We searched for the biaxial strain in the (10-10) plane that brought the density of TaN (P-62m) to 14.279 g/cm³, within 0.030 g/cm³, using PBEsol calculations performed with SIESTA. The grid of settings comprised -1.5, -0.75, 0, +0.75 and +1.5 % only.

A first calculation was made at 0 % and gave 14.435 g/cm³. The value obtained so far was too high. Since stretching a crystal usually lowers its density, the next run used +1.5 %, which gave 14.156 g/cm³. The straight line through the previous two runs crossed the target at about +0.84 %. At +0.75 %, the setting nearest to this, the value was 14.294 g/cm³. This was within the tolerance, and the search ended.